I wanted to find which of 11 crystals that contain cobalt has a net spin moment per atom of 2.459 μB, within 0.050 μB, calculating the net spin moment per atom for one candidate at a time with r2SCAN+rVV10 in the unnamed code. The geometries come from a prior relaxation with PBEsol.

For each candidate, the density of states near the Fermi level from earlier calculations is as follows.

```
candidate   structure  DOS within 0.2 eV of the Fermi level (states/eV per atom)
Co6Cu            R-3m                                                        0.7
AlCoAg2          R-3m                                                        0.5
Li4In2CoAu        R3m                                                        0.4
AlCoCu2          R-3m                                                        0.5
La2Co3           Cmce                                                        0.9
CaCo2P2        I4/mmm                                                        0.5
CoAgMo6          Pm-3                                                        0.8
Co2Ni2Cu         R-3m                                                        0.9
CoNiRu         P2_1/m                                                        1.0
GdCo5          P6/mmm                                                        1.2
CoRu             P3m1                                                        0.9
```

Among crystals that contain cobalt, earlier results indicate that a higher density of states near the Fermi level usually comes with a larger net spin moment per atom. This tells me which candidate to try.

I began with La2Co3, whose net spin moment per atom I calculated as 0.488 μB.

To bring the value up, I picked GdCo5, with a higher density of states near the Fermi level (1.2 states/eV per atom), and got 2.483 μB.

This is the crystal the search was meant to find, and no further candidates need checking.